Finding the pressure at which LaScSi2O7 (C2) reaches a target band gap

This section seeks the pressure that brings the band gap of LaScSi2O7 (C2) to 4.621 eV, within 0.020 eV. The calculations are done with PBE in GPAW. Only the settings 0, 4, 8, 12 and 16 GPa were available for the runs.

A first run is made at 12 GPa and gives 4.963 eV. One run does not reveal in which direction a lower value lies, so a second run is made at 8 GPa. The result is 4.887 eV. The direction was right but the step too small, so the run continues further at 4 GPa, which yields 4.798 eV. Linear estimation from the last two runs gives about −4.0 GPa. Of the available settings, 0 GPa lies nearest, and it yields 4.619 eV. Here the tolerance is met, and the search stops after four runs in total.